This search goes through 13 crystals that contain vanadium to find one with a density of 9.73 g/cm³, within 0.20 g/cm³. The density is calculated with PBE in CP2K 2026.2, one candidate at a time.

To guide the choice, the table below gives the known mean atomic mass for every candidate.

```
candidate     structure  mean atomic mass (u)
Zr2TaVSi4          Pmmm                 65.83
V3Al              Fm-3m                 44.95
VPbSeO2          P4/mmm                 73.82
Ti2V2NiSi3           Pm                 42.57
ZrVF6             Fm-3m                 32.02
Sc2TaVAl2As2         Pm                 65.70
Ti2VSi5Ge          I4mm                 39.97
Hf3VO8               Cm                 59.53
TaNbV2O10            P4                 38.27
VAl3             I4/mmm                 32.97
HfVO4              R-3m                 48.90
NbVMn              Imma                 66.26
TaVMoC2             R3m                 70.37
```

Since earlier results for crystals that contain vanadium show that a higher mean atomic mass mostly comes with a higher density, the mean atomic mass gives us a hint about where to look.

1. To start, we calculate VAl3 and obtain 3.71 g/cm³.
2. That falls short, so the next candidate is TaVMoC2, with a higher mean atomic mass of 70.37 u. Its result is 10.09 g/cm³.
3. A straight line through the last two results puts the target at a mean atomic mass of about 68.26 u. Among the crystals left, NbVMn comes nearest (66.26 u), and it gives 7.74 g/cm³.

So far the search has not found a match. From the results and the rule that guided the search, the crystal we want should have a mean atomic mass between 66.26 u and 70.37 u, yet none of the remaining candidates falls in that range. The closest result came from TaVMoC2, with 10.09 g/cm³.